**A target c-axis product of resistivity and mean free path among crystals that contain ruthenium**

Which of 12 crystals that contain ruthenium has a c-axis product of resistivity and mean free path of 20.00 ×10⁻¹⁶ Ω m², within 0.20 ×10⁻¹⁶ Ω m²? We calculate the c-axis product of resistivity and mean free path for one candidate at a time with PBEsol in the unnamed plane-wave code.

Each candidate's Fermi velocity has been calculated before, and the values are gathered here.

\begin{tabular}{lrr}
\hline
candidate & structure & mean Fermi velocity (×10⁵ m/s) \\
\hline
TiCuAgRu & I-4m2 & 3.0 \\
Cu2Ru & CdI2 type & 4.3 \\
AgRu3 & P4/mmm & 3.7 \\
NiCuRu & P3m1 & 3.1 \\
PtRhRu2 & I4/mmm & 5.0 \\
RhRu2 & CdI2 type & 5.5 \\
Ta2CuRu & I4/mmm & 4.8 \\
Ti2RuMo & P4/mmm & 4.9 \\
PtRu2 & CdI2 type & 5.2 \\
HfRuN & P3m1 & 3.7 \\
CuRu3 & P4/mmm & 4.0 \\
IrRu & P4/mmm & 7.0 \\
\hline
\end{tabular}

Earlier results for crystals that contain ruthenium show that those with a higher Fermi velocity mostly have a smaller c-axis product of resistivity and mean free path, which helps guide the choice here.

The search opens with CuRu3, and its c-axis product of resistivity and mean free path is 8.94 ×10⁻¹⁶ Ω m².

Since the result is below the target, the next candidate should have a lower Fermi velocity. We pick TiCuAgRu (3.0 ×10⁵ m/s), which gives 20.05 ×10⁻¹⁶ Ω m².

So this crystal is the one sought, found in two runs.